# Finding the biaxial strain in the (001) plane that gives SnF4 (I4/mmm) a chosen strain normal to the plane

For SnF4 (I4/mmm), I searched for the biaxial strain in the (001) plane that gives a strain normal to the plane of −0.100 % within 0.008 %, using calculations with rev-vdW-DF2 in VASP. I could only run the calculations at -1.6, -0.8, +0.8 and +1.6 %.

The first calculation was at +0.8 %, and the result was −0.053 %. The value so far was too high. Since a crystal that is stretched in a plane usually gets thinner across it, I moved to +1.6 %, which gave −0.104 %. The run at +1.6 % gave −0.104 %, which is close enough to −0.100 %. In total I needed two runs.